### The longitudinal speed of sound of crystals that contain calcium and the search for a set value

Which of 10 crystals that contain calcium has a longitudinal speed of sound of 7.1 km/s, within 0.1 km/s? We calculate the longitudinal speed of sound with PET-MAD-S 1.6 in UPET, one candidate at a time. From earlier calculations, the volume per atom of each candidate is known:

```
candidate,structure,volume per atom (Å³)
Ca3BBr3N2,R32,24.87
Ca2InAgSe4,I-42m,31.61
Ca3AsBr3,Pm-3m,29.71
SrCaBi,Imm2,36.19
KCaI3,P4/mbm,43.61
CaGa2Sb2,R-3m,28.03
CaScGaN2,R3m,14.05
Ca4Cl5F3,Pm,19.59
Ca2ZnBi2,Ibam,29.86
CaLaSn,P6_3/mmc,30.68
```

In crystals that contain calcium, volume per atom and longitudinal speed of sound mostly move in opposite directions: a larger volume per atom goes with a lower longitudinal speed of sound. Earlier results show this, and we use it here. The search begins with Ca3BBr3N2, which gives 3.5 km/s. The result is below the target. Next: a crystal with a smaller volume per atom, namely CaScGaN2 (14.05 Å³). Result: 7.1 km/s. So this is the crystal we were looking for.